For BN (wurtzite), the share of N replaced by P is sought at which the lattice parameter c comes to 4.537 Å, within 0.060 Å. Each run is a calculation with GFN1-xTB in tblite. The set of settings at which calculations were possible is limited to 0, 25, 50, 75 and 100 %.

At 75 %, the initial run yields 5.087 Å. As the value is too high and the direction of change is not yet known, a further calculation is performed at 25 %. It gives 4.539 Å. With this result inside the tolerance, the search is complete after two runs.